Crystals that contain antimony selected by their density

Among 14 crystals that contain antimony, we search for one whose density equals 8.304 g/cm³ to within 0.300 g/cm³. Each candidate is calculated in turn with RPBE in VASP.

The table below lists the mean atomic mass of each candidate, which is already known.

| candidate | structure | mean atomic mass (u) |
|---|---|---|
| GaSb | zinc blende | 95.7 |
| LiSb2 | Fddd | 83.5 |
| RuSb2 | Pnnm | 114.9 |
| Cu3SbS4 | I-42m | 55.1 |
| YSb | CsCl type | 105.3 |
| PdSb | NiAs type | 114.1 |
| Mg3Sb | Fm-3m | 48.7 |
| TaSbSe | P4/mmm | 127.2 |
| GaSb | I-4m2 | 95.7 |
| GaSb3 | Fm-3m | 108.8 |
| PtSb | rock salt | 158.4 |
| GaSb | wurtzite | 95.7 |
| YSb | rock salt | 105.3 |
| Ta3Sb | Pm-3n | 166.2 |

Earlier results for crystals that contain antimony show that those with a higher mean atomic mass mostly have a higher density. This trend guides the choice among the candidates.

The search starts with GaSb (zinc blende), whose density is found to be 5.120 g/cm³. As the value is too low, the next candidate should have a higher mean atomic mass. For TaSbSe, with 127.2 u, the calculation gives 8.367 g/cm³. Since this result falls within the tolerance, this is the crystal that was sought, found after two runs.